We looked for the biaxial strain in the (001) plane that brings the volume per atom of GaAl3N4 (Pm-3m) to 8.74 Å³ (tolerance 0.01 Å³), calculating with PBEsol in VASP. Only 0, +0.75, +1.5 and +2.25 % can be used as settings for the runs.

The first run, at 0 %, gives 8.58 Å³.

The current value is too low. As stretching a crystal usually gives it more volume, +0.75 % is the sensible next step, and it gives 8.66 Å³.

The last two points, joined by a straight line, meet the target at about +1.50 %. We used +1.5 %, the nearest setting, which gives 8.74 Å³.

So +1.5 % is the answer, with 8.74 Å³, found in three runs.